To find where the band gap of SiO2 (rutile) equals 4.88 eV within 0.01 eV, we vary the biaxial strain in the plane normal to [001] and calculate each setting with PBE in the unnamed plane-wave code. We compute this quantity only at -2.45, 0, +1.06, +1.25 and +4.78 %.

The search begins at -2.45 %, which yields 5.45 eV.

Because the first run sits at an extreme setting and its value exceeds the target, every remaining candidate lies on one side. The next run uses 0 % and yields 5.05 eV.

A linear estimate from the last two runs puts the target near +1.04 %, so we run at +1.06 %, the closest available setting, and obtain 4.90 eV.

Drawing a straight line through the two latest results places the target at about +1.20 %. At the nearest setting, +1.25 %, we find 4.88 eV.

This run satisfies the tolerance and completes the search.

For reference, the table below gives each run in chronological order.

```
strain (%)  band gap (eV)
-2.45                5.45
0                    5.05
1.06                 4.90
1.25                 4.88
```